### Finding the biaxial strain in the (0001) plane at which MgCd3Cu2O6 (P3m1) reaches a target density

We want a density of 5.886 g/cm³ for MgCd3Cu2O6 (P3m1), within 0.006 g/cm³. The setting to change is the biaxial strain in the (0001) plane. All runs are r2SCAN calculations in VASP. Only a fixed set of settings can be used. These are -0.8, 0, +0.8 and +1.6 %.

The first run, at +0.8 %, gives 5.918 g/cm³. With the value too high, and knowing that stretching a crystal usually lowers its density, we choose +1.6 %. This run gives 5.883 g/cm³. The value matches 5.886 g/cm³ within the tolerance, and no further run is needed. An interpolation between the runs puts exactly 5.886 g/cm³ at about +1.531 %.